Which of 9 crystals of space group P3m1 has a minimum direct gap of 0.327 eV, within 0.040 eV? The minimum direct gap is calculated with SCAN in VASP, one candidate at a time. All calculations start from structures relaxed earlier with rev-vdW-DF2.

The candidates and their known mean atomic masses:

```
candidate   mean atomic mass (u)
ScGe2SbS5                     52
ScGe2SbSe5                    79
Ge2SbAsTe5                   109
W2SeS3                        90
GaInTe2                      110
ScGe2SbTe5                   106
Ge2BiSbTe5                   124
Hf3Se2S4                      91
Zr3Se2S4                      62
```

Among crystals of space group P3m1, a higher mean atomic mass has mostly gone with a smaller minimum direct gap in earlier results. The search uses this as a guide. For ScGe2SbSe5, the first candidate, the minimum direct gap is 0.754 eV. The value is too high. The candidate Hf3Se2S4 has a higher mean atomic mass, 91 u, and its result is 1.611 eV. The result for Hf3Se2S4 runs against the expected trend. The mean atomic mass does not fully determine the outcome. Further candidates follow. Since the value is above the target, the search moves to a higher mean atomic mass. GaInTe2, at 110 u, yields 0.313 eV. With this result inside the tolerance, the crystal is identified and the search is complete after three runs.